# Setting the lattice parameter c of Al5Sb4As (Cm) by share of Sb replaced by P

Sought here is the share of Sb replaced by P at which Al5Sb4As (Cm) attains a lattice parameter c of 16.08 Å, within 0.08 Å, as calculated with PBEsol in VASP. For this search, the permitted settings are 0, 37.5, 62.5, 75 and 100 % and no others.

A first run at 75 % results in 16.45 Å. The result exceeds the target. To find which way to move, a second run is made at 37.5 %, with 17.03 Å. From a linear estimate through the last two runs, the target lies at about 99 %. The closest setting, 100 %, gives 16.05 Å. Since the result falls within the tolerance of the target, the search ends.